Determination of the biaxial strain in the (11-20) plane that gives CdCu2SnO4 (P-3m1) a prescribed mean nearest-neighbour distance

Calculations with r2SCAN in VASP 6.6.1 are used to find the biaxial strain in the (11-20) plane at which the mean nearest-neighbour distance of CdCu2SnO4 (P-3m1) comes to 1.9090 Å, allowing a deviation of 0.0010 Å. Only the settings -0.8, 0, +0.8 and +1.6 % are accessible to calculation.

The initial run is made at 0 %. It gives 1.9070 Å.

The next run uses +0.8 % and gives 1.9124 Å. This setting was chosen because the value so far was too low, and stretching a crystal usually moves its atoms apart.

No available setting meets the tolerance. The results for 0 % and +0.8 %, which are neighbours, enclose the target of 1.9090 Å, and linear interpolation between them places it at about +0.30 %. The nearest result is that of 0 %, namely 1.9070 Å.